### Crystal selection by band gap among crystals that contain zirconium

Objective: identify which of 13 crystals that contain zirconium has a band gap of 4.58 eV, within 0.20 eV. The band gap is calculated for one candidate at a time with MS2 in VASP 6.6.1.

The candidates and their formation energy, as obtained in earlier calculations:

| candidate | structure | formation energy (eV/atom) |
|---|---|---|
| Sr2ZrHfO6 | C2/m | −3.527 |
| ZrZn2 | cubic Laves | −0.327 |
| CaZr2PbO6 | I-42m | −3.035 |
| ZrHf3O8 | P-42m | −3.672 |
| ZrPtRuSi2 | I-4m2 | −0.819 |
| BaCaZr2O6 | I-42m | −3.457 |
| MgZrO3 | P4mm | −2.952 |
| ZrHfO4 | I4_1/a | −3.661 |
| ZrN | NiAs type | −1.836 |
| ZrHfN2 | P4/mmm | −1.863 |
| ZrNbCN | P4/mmm | −1.028 |
| ZrTa3C4 | Cmmm | −0.689 |
| KLaZr2O6 | I-42m | −3.378 |

For crystals that contain zirconium, earlier results indicate that formation energy and band gap mostly move in opposite directions: a higher formation energy goes with a smaller band gap. This relation is used to select candidates.

Candidate 1: BaCaZr2O6. Calculated band gap: 4.03 eV. To raise the result, ZrHf3O8 is chosen, whose formation energy is lower (−3.672 eV/atom). Its value is 4.72 eV. The search is complete: the crystal sought has been identified after two runs.